The task is to identify, from 9 crystals of space group P6/mmm, a crystal whose volume per atom equals 16.0 Å³ within 0.5 Å³. I proceed candidate by candidate, calculating the volume per atom with PBE in VASP. For each candidate the mean atomic mass is already known. It is listed in the following table.

```
candidate  mean atomic mass (u)
V2Br                      60.60
Zr2Pb3C3                 105.01
ScNb2O3                   46.46
CaB6                      14.99
TiH4                      10.38
Hf4C3                    107.14
InAg2I3                  118.54
AsSe2                     77.62
Ga3As                     71.02
```

In earlier results for crystals of space group P6/mmm, the mean atomic mass and the volume per atom have mostly risen together, a higher mean atomic mass going with a larger volume per atom. I follow this trend in picking the next candidate. The first candidate is AsSe2, with a volume per atom of 20.6 Å³. As the value is too high, I went on to V2Br, whose mean atomic mass of 60.60 u is lower. The calculation gives 16.1 Å³. That matches the target of 16.0 Å³, and the search among the crystals is complete.